Looking through crystals that contain magnesium for the right formation energy

I went looking among 8 crystals that contain magnesium for one with a formation energy of −0.68 eV/atom (tolerance 0.08 eV/atom), running the unnamed code with r2SCAN on one candidate after another. Here is the mean nearest-neighbour distance for each candidate, taken from earlier calculations:

```
candidate,structure,mean nearest-neighbour distance (Å)
Mg2SiGeSe6,R3,2.52
LiMg14Zr,Amm2,3.09
MgZnSe2,Pmc2_1,2.48
LaMg2TaO6,P4/mmm,2.20
MgNbAl2O6,R32,1.90
MgSc2N,P6_3/mmc,2.47
MgHf3N4,Pm-3m,2.24
MgNiCu,P3m1,2.54
```

For crystals that contain magnesium, previous results suggest that a larger mean nearest-neighbour distance tends to mean a higher formation energy, and I picked candidates accordingly. I started with LiMg14Zr, whose formation energy came out at 0.03 eV/atom. That was too high. I tried Mg2SiGeSe6 next, with a mean nearest-neighbour distance of 2.52 Å, which is smaller, and found −0.65 eV/atom. That makes this the crystal I was after, matching −0.68 eV/atom closely enough.